At which share of Cu replaced by Ag does the lattice parameter c of CdCu2 (P6_3/mmc) reach 8.405 Å, to within 0.030 Å? Calculations with PBE+D4 in CP2K 2026.2 answer this. The choice is restricted to 0, 12.5, 50, 87.5 and 100 %.

Starting at 50 %, the value comes out at 8.144 Å. This falls short, but a single run gives no direction. A second run, at 100 %, gives 8.620 Å. A straight line through the last two runs reaches the target at about 77 %. The nearest available setting, 87.5 %, gives 8.400 Å. This lies close enough to the target of 8.405 Å, and the search stops after three runs.